We looked for a crystal with a volume per atom of 28.2 Å³, give or take 0.8 Å³, among 14 crystals of two elements. Candidates were calculated one by one with optPBE-vdW in VASP.

We already have the mean atomic mass for all candidates, as shown here:

```
candidate,mean atomic mass (u)
HgS (zinc blende),116.33
TiO2 (P4_2/mnm),26.62
CaNi2 (cubic Laves),52.49
WC (WC type),97.93
InP (zinc blende),72.90
NbRh (P4/mmm),97.91
HfO2 (rutile),70.16
GaP (zinc blende),50.35
BaS (rock salt),84.70
SnSe2 (CdI2 type),92.22
GaP (wurtzite),50.35
HfO2 (P4_2/mnm),70.16
Al2O3 (R-3),20.39
HgSe (zinc blende),139.78
```

In earlier results for crystals of two elements, the ones with a higher mean atomic mass have mostly had a larger volume per atom too. We use this to pick the next candidate.

A first calculation for NbRh gives a volume per atom of 15.9 Å³.

Too low. We move to a higher mean atomic mass and try HgSe (139.78 u), which gives 31.3 Å³.

Too high. We move to a lower mean atomic mass and try HgS (116.33 u), which gives 27.4 Å³.

This crystal is the one we were after, and the search ends.